The question is which pressure gives H4CSN2 (Pnma) a volume per atom of 8.2 Å³, with a tolerance of 0.1 Å³. Runs with r2SCAN+D3(BJ) in the unnamed plane-wave code settle it. The setting must come from the list 0, 2, 4, 6 and 8 GPa, as these are the only values at which a run is possible.

A first calculation at 8 GPa returns 7.9 Å³. So far the value is too low. Given that pressure lowers the volume per atom, the search turns to 6 GPa, where the calculation yields 8.3 Å³.

This lies within the tolerance, and the search ends after two runs. An interpolation between the runs puts the exact value of 8.2 Å³ near 6.50 GPa.